## Screening crystals of four elements by minimum direct gap

Looking among 13 crystals of four elements for a minimum direct gap of 0.931 eV within 0.050 eV. Minimum direct gap is calculated for one candidate at a time, with HSEsol in VASP. All structures had been relaxed with r2SCAN+rVV10 before these calculations.

The candidates, with mean atomic mass as already known:

```
candidate          mean atomic mass (u)
ScPbPBr2 (P-6m2)                  88.59
Ge2BiSb3Te8 (Pm)                 124.31
ScGeBi3Se7 (P3m1)                108.11
ScPbPI2 (P-6m2)                  107.39
ScPbPCl2 (P-6m2)                  70.81
PdAs6H12O4 (C2/m)                 27.48
Al2B4P3N3 (Amm2)                  19.35
ScGe2SbS5 (P3m1)                  52.48
ZnSnTeSe (P-6m2)                  97.67
ScGeBiTe4 (R3m)                  119.57
Sn3Sb6Te11Se (Cm)                122.35
Sn3Bi6Te11Se (Cm)                147.27
ScGe2SbSe5 (P3m1)                 78.54
```

Earlier results for crystals of four elements show that those with a higher mean atomic mass mostly have a smaller minimum direct gap. This guides the choice.

1. The first candidate, ScPbPCl2, gives 1.627 eV.
2. The result is too high, so Ge2BiSb3Te8 follows, its mean atomic mass higher at 124.31 u. Result 0.445 eV.
3. Linear estimate from the last two results: mean atomic mass about 102.31 u. Closest remaining is ZnSnTeSe, at 97.67 u, giving 0.927 eV.

That meets the target. The search ends with this crystal after three runs.